Screening crystals of space group P-3m1 that contain carbon by elastic constant C12

Among 14 crystals of space group P-3m1 that contain carbon, I look for one with an elastic constant C12 of 139 GPa, allowing 5 GPa either way. Each candidate is calculated separately with PET-OMat-S in UPET. Earlier calculations give the volume per atom of each candidate, listed in the table below.

| candidate | volume per atom (Å³) |
|---|---|
| Ti2TaC2N | 10.4 |
| HfNbAlC | 15.8 |
| HfNb2CN2 | 11.5 |
| V3MoC2 | 11.4 |
| Na4PdPtC4 | 18.6 |
| MgSb2C2 | 18.9 |
| HfTi2C3 | 11.0 |
| Ti5TaSi2C4 | 12.3 |
| Hf8Al4CN3 | 16.1 |
| Zr4Sn2CN | 17.8 |
| Hf3Fe6Sn2C | 13.9 |
| LiInB2C2 | 10.1 |
| Ti4Cr2CN | 12.8 |
| Ti3Ta3Al2C4 | 13.2 |

Earlier results for crystals of space group P-3m1 that contain carbon show that those with a larger volume per atom mostly have a lower elastic constant C12. I use this to guide my choice. For Hf3Fe6Sn2C, the first crystal I calculate, the result is 20 GPa. To bring the value up, I go to a crystal with a smaller volume per atom: LiInB2C2 (10.1 Å³). It gives 142 GPa. This is the crystal I was looking for, so the search ends here.